Finding the biaxial strain in the (001) plane that gives CuAgHgSnTe4 (I-4) the volume per atom I want

The question is at which biaxial strain in the (001) plane the volume per atom of CuAgHgSnTe4 (I-4) reaches 31.74 Å³, within 0.03 Å³, and PBEsol calculations in Quantum ESPRESSO 7.5 are used to find it. We can run the calculation at 0, +0.75, +1.5 and +2.25 % and at no other setting.

At 0 %, the first result is 31.25 Å³. At this point the result is too low. We know that stretching a crystal usually gives it more volume, so the search moves to +0.75 %, and that run gives 31.49 Å³. Drawing a straight line through the two most recent points puts the target near +1.53 %, so the next run is at +1.5 %, the closest setting available, and it yields 31.74 Å³. That falls within the tolerance, so no further runs are needed.